I search for the strain along [010] under uniaxial stress at which the density of LuSbAs (C2) comes to 8.83 g/cm³, accepting a deviation of 0.01 g/cm³. Each run is a PBEsol calculation in VASP 6.6.1. Runs are only possible at -3, -1.5, 0, +1.5 and +3 %.

A first run at 0 % yields 8.94 g/cm³. The result is too high. I know that stretching a crystal usually lowers its density, so the next setting is +1.5 %. It gives 8.89 g/cm³. I draw a straight line through the last two results. It meets the target near +3.3 %, so I run at +3 %, the closest setting, and get 8.83 g/cm³. That is close enough to the target of 8.83 g/cm³, and I stop.